Finding the biaxial strain in the (010) plane that gives Zr2Hf2TiN5 (Immm) a chosen mean nearest-neighbour distance

Using PET-OMat-S in UPET 0.3.1, we look for the biaxial strain in the (010) plane at which the mean nearest-neighbour distance of Zr2Hf2TiN5 (Immm) equals 2.22 Å to within 0.01 Å. Keep in mind that calculations can be run only at -3, -2, -1 and 0 %, so the answer has to be one of these settings.

The search begins at −3 %, with a result of 2.17 Å. The result so far is too low, and stretching a crystal usually moves its atoms apart. On that basis the search continues with −1 %, which returns 2.22 Å. That is close enough to the target of 2.22 Å, and the search stops after two runs.